## Choosing the strain along [11-20] under uniaxial stress that gives WMo3Te7Se (P3m1) a wanted volume per atom

The task is to find the strain along [11-20] under uniaxial stress that gives WMo3Te7Se (P3m1) a volume per atom of 24.500 Å³. The result may differ from the target by 0.040 Å³. Each run uses rev-vdW-DF2 in VASP 6.6.1. The available settings are limited to -3, -1.5, 0, +1.5 and +3 %.

A first calculation at 0 % yields 24.731 Å³. The last value was too high. It is known that stretching a crystal usually gives it more volume. We therefore try -1.5 %. With this setting the result is 24.502 Å³. The result lies within the tolerance. The search took two runs in total.